**Searching crystals of space group R32 for a target formation energy**

Which of 13 crystals of space group R32 has a formation energy of −1.9743 eV/atom, within 0.1000 eV/atom? The formation energy is calculated for one candidate at a time with r2SCAN in VASP 6.6.1.

The table below gives the mean nearest-neighbour distance of each candidate, taken from earlier calculations.

```
candidate    mean nearest-neighbour distance (Å)
ZrIn2SnO6                                 2.0855
RbZn2BCl2O3                               1.9117
HfNb5N6                                   2.2077
SrNbAl2O6                                 1.9506
Mo3As2P                                   2.5040
Co5Mo3                                    2.3503
CuSnO3                                    2.0306
CaAl2SnO6                                 1.9357
ScGaO3                                    1.9998
ZrNb5N6                                   2.2205
Na3LiTa4O12                               2.0408
LuYO3                                     2.2120
Pd3Se2                                    2.5444
```

Earlier results on crystals of space group R32 give a trend. Where the mean nearest-neighbour distance is larger, the formation energy is mostly higher. The choice of candidate follows it.

The search starts with Co5Mo3. The result is 0.2972 eV/atom.

That is too high. The next candidate has a smaller mean nearest-neighbour distance. It is SrNbAl2O6, at 1.9506 Å, and it gives −2.9365 eV/atom.

Joining the last two results with a straight line gives a target mean nearest-neighbour distance of about 2.0695 Å. Next is ZrIn2SnO6, the closest left at 2.0855 Å. It gives −1.9870 eV/atom.

This is the crystal that was sought. The search ends.